A crystal with a band gap of 2.8 eV, within 0.2 eV, was searched for among 10 crystals of space group I-4 that contain sulfur. To this end, the band gap was computed with GPAW, using LDA, for one candidate at a time. Below, the volume per atom known from earlier calculations is tabulated for each of the candidates.

| candidate | volume per atom (Å³) |
|---|---|
| NaSrLiGeS4 | 20.9 |
| BeSO4 | 11.2 |
| MgSO4 | 16.5 |
| ZnAlBS4 | 17.8 |
| AgAuHgSiS4 | 21.0 |
| Ga2HgS4 | 21.6 |
| SiGeS4 | 21.4 |
| ZnAlInS4 | 20.9 |
| LiAl2AgS4 | 19.5 |
| Al2HgS4 | 21.4 |

For crystals of space group I-4 that contain sulfur, earlier results indicate that the band gap is mostly smaller when the volume per atom is larger. This relation was applied in selecting the candidates.

For Ga2HgS4, the first candidate, the band gap was calculated as 1.6 eV. Since the value fell short of the target, LiAl2AgS4, with a smaller volume per atom of 19.5 Å³, was calculated next, yielding 2.7 eV. Since this result lies within the tolerance, the search was concluded with this crystal.